# Which of the films with (010) faces has the wanted ionisation energy

Which of 13 films with (010) faces has an ionisation energy of 4.480 eV, to within 0.200 eV? I answer it with PBEsol in Quantum ESPRESSO, one candidate after another.

From earlier calculations, the candidates have the following values of band gap.

| candidate | crystal structure | film | band gap (eV) |
|---|---|---|---|
| Mg2ZnHgSe4(010) | Cm | 6.3 Å | 1.964 |
| Si4GeC(010) | Imm2 | 3.6 Å | 0.176 |
| HfTiO4(010) | P2_12_12 | 10.1 Å | 2.921 |
| LiInF4(010) | Pbcn | 17.6 Å | 3.177 |
| CsO(010) | Immm | 12.7 Å | 1.211 |
| Ge3Sn2Te3S2(010) | Cm | 4.1 Å | 1.007 |
| BiF3(010) | Pnma | 3.6 Å | 4.270 |
| Li2PdO2(010) | Immm | 5.7 Å | 1.108 |
| GaPN2O(010) | Cm | 8.8 Å | 2.817 |
| ZnBeTeS(010) | Cm | 9.7 Å | 1.954 |
| CsPbI3(010) | Pnma | 7.1 Å | 2.488 |
| HfGeO4(010) | P2_1/m | 5.8 Å | 4.400 |
| GaInN2(010) | Cm | 15.1 Å | 0.769 |

Earlier results for films with (010) faces show that those with a larger band gap mostly have a higher ionisation energy, and I use that to guide the choice.

GaPN2O(010) goes first, at 7.179 eV. That is too high, so I take a crystal with a smaller band gap next: Ge3Sn2Te3S2(010), whose band gap is 1.007 eV. It gives 4.803 eV. The linear estimate from the last two results points to a band gap of about 0.761 eV. GaInN2(010) is nearest among those left, with 0.769 eV, and comes out at 5.546 eV. GaInN2(010) goes the wrong way, contrary to the rule of thumb. The band gap alone does not decide the result. Since the result lies above the target, I pick Si4GeC(010), whose band gap is smaller at 0.176 eV. It gives 4.403 eV. It falls within the tolerance, so this crystal is the one, found after four runs.